## Finding a crystal with a set minimum direct gap among crystals that contain selenium

We searched 11 crystals that contain selenium for one with a minimum direct gap of 1.67 eV (within 0.05 eV). Candidates were calculated one after another with rSCAN in VASP. We did not relax the structures again. They had been relaxed earlier with PBE. The candidates and their already known mean atomic masses were as follows.

<table>
<tr><th>candidate</th><th>structure</th><th>mean atomic mass (u)</th></tr>
<tr><td>CdPb5Se2S4</td><td>C2/m</td><td>120</td></tr>
<tr><td>Pt2Sn2SeS7</td><td>Cm</td><td>78</td></tr>
<tr><td>MgZnSeS</td><td>R3m</td><td>50</td></tr>
<tr><td>Pb5SeS4</td><td>C2/m</td><td>124</td></tr>
<tr><td>BeSe</td><td>wurtzite</td><td>44</td></tr>
<tr><td>MgSnSeS</td><td>R3m</td><td>64</td></tr>
<tr><td>MgCd2Se3</td><td>P6_3mc</td><td>81</td></tr>
<tr><td>Sn2PbTe2Se</td><td>P3m1</td><td>130</td></tr>
<tr><td>MgCdSeS</td><td>P3m1</td><td>62</td></tr>
<tr><td>ZnPb5Se2S4</td><td>C2/m</td><td>116</td></tr>
<tr><td>Zn3HgTeSe2S</td><td>Pm</td><td>89</td></tr>
</table>

We used a trend from earlier results for crystals that contain selenium: those with a higher mean atomic mass mostly have a smaller minimum direct gap. The first candidate was Zn3HgTeSe2S, and its minimum direct gap came out as 0.20 eV. The value was below the target. We moved to a lower mean atomic mass and took MgZnSeS (50 u), which gave 1.47 eV. A linear estimate gave about 44 u for the mean atomic mass. The closest candidate left was BeSe, with 44 u, and it came out at 4.51 eV. After three runs, the search was stopped. The earlier results and the search rule pointed to a mean atomic mass between 44 u and 50 u for a target of 1.67 eV. No untried candidate lay in that interval, and the nearest value found was 1.47 eV, for MgZnSeS.